We look for the pressure that brings the change in volume per atom of CsF (rock salt) to −3.32 % (tolerance 0.40 %), using PBEsol in GPAW 26.7.0. Runs are possible only at 1, 2, 3 and 4 GPa.

A run at 3 GPa opens the search with −8.75 %. The value lies below the target, and a single point gives no direction. We therefore try 2 GPa and get −6.32 %.

By a straight line through the two latest runs, the target falls at about 0.8 GPa. The closest setting, 1 GPa, yields −3.50 %. With this result inside the tolerance, the search ends. It takes three runs in all.